### Screening crystals of space group Pnma by mean nearest-neighbour distance

Goal of this workflow: among 14 crystals of space group Pnma, find one whose mean nearest-neighbour distance is within 0.040 Å of 2.420 Å. The candidates are calculated one at a time in the unnamed code at the r2SCAN+D3(BJ)-ATM level.

We already have the mean atomic mass of all candidates. Here it is:

| candidate | mean atomic mass (u) |
|---|---|
| LaLuS3 | 82.0 |
| CsCSN | 47.7 |
| LaLuO3 | 72.4 |
| LaLuSe3 | 110.2 |
| SeC2S2N2 | 27.9 |
| PdGe | 89.5 |
| LaTiO3 | 47.0 |
| ZrS2 | 51.8 |
| AgSbS | 87.2 |
| Li3PO4 | 14.5 |
| MoTeSe | 100.8 |
| MoSeS | 69.0 |
| SrHfO3 | 62.8 |
| LaScO3 | 46.4 |

Earlier results for crystals of space group Pnma show that those with a higher mean atomic mass mostly have a larger mean nearest-neighbour distance. This guides which candidate to try next.

Our first calculation is for PdGe, with a result of 2.487 Å.

We need to come down, so we try LaLuS3, whose mean atomic mass of 82.0 u is lower. The calculation gives 2.677 Å.

For LaLuS3, the value went the wrong way despite the rule of thumb. The mean atomic mass does not tell the whole story. We need to come down, so we try MoSeS, whose mean atomic mass of 69.0 u is lower. The calculation gives 2.442 Å.

The result lies within the tolerance, which makes this crystal the answer.